We now ask which of 12 crystals of space group R-3m has a longitudinal speed of sound of 6.278 km/s, within 0.100 km/s. The longitudinal speed of sound is calculated with SevenNet-0 in SevenNet, one candidate at a time. For every candidate the mean atomic mass is known in advance, as listed below.

| candidate | mean atomic mass (u) |
|---|---|
| Al4Ni2IrRu | 64.83 |
| Nb2SiC | 56.48 |
| ZnCd4O5 | 59.50 |
| In2Pd3Ge | 103.59 |
| AlAuO2 | 63.99 |
| Ta4NbC5 | 87.68 |
| Y3InN4 | 54.70 |
| Eu2TeSe | 127.62 |
| Mg6ZnS7 | 31.12 |
| Ta3Mo2 | 146.95 |
| Al4Co | 33.37 |
| GdScTe2 | 114.35 |

Earlier results for crystals of space group R-3m show that those with a higher mean atomic mass mostly have a lower longitudinal speed of sound. We use this to guide the choice of candidates.

We start the search with Al4Co and obtain 5.911 km/s. That lies below the target, so we look for a lower mean atomic mass. The choice is Mg6ZnS7, whose mean atomic mass is 31.12 u, and the result is 6.301 km/s. This is close enough to the target, so we have found the crystal in question.